Which thickness of a film with (110) faces gives GePb (zinc blende) a work function of 4.56 eV? The tolerance is 0.01 eV. Runs with PBE in GPAW settle this. Each run must use one of the settings 6.8, 9.1, 11.4 and 13.7 Å.

Run one is at 9.1 Å. It gives 4.31 eV. The result is too low. A second point is needed to find the direction. At 13.7 Å the value is 4.27 eV.

The search went the wrong way. Going to the other side, at 6.8 Å, gives 4.56 eV. The target is met at 6.8 Å. The value there is 4.56 eV. The search used three runs.